Question: which pressure gives RuPbO3 (cubic perovskite) a change in volume per atom of -1.5 %, to within 0.2 %? Runs with MACE at the MACE-MPA-0 level settle it. No setting other than 2.5, 5, 7.5 and 10 GPa can be run.

The run at 5 GPa comes first and gives -2.8 %.

Since the value is too low and one run leaves the direction open, we test 2.5 GPa and get -1.4 %.

That is within tolerance, so no further run is needed. The search took two runs.

An interpolated setting of about 2.68 GPa would give exactly -1.5 %.